Adjusting the density of YTaO4 (P2/c) by varying the biaxial strain in the (001) plane

Here the aim is to adjust the biaxial strain in the (001) plane until the density of YTaO4 (P2/c) comes within 0.010 g/cm³ of 7.699 g/cm³. Each run is a calculation with PBEsol in VASP 6.6.1. Only the settings -2.25, -1.5, -0.75 and 0 % are available for the calculations.

At 0 %, the calculated value is 7.630 g/cm³. The current value is too low. From physics we expect the following: stretching a crystal usually lowers its density. Following this, we continue with −0.75 % and obtain 7.706 g/cm³. This is within the tolerance of the target, so the search ends here after two runs. An interpolation between the runs suggests that the value of exactly 7.699 g/cm³ corresponds to roughly −0.681 %.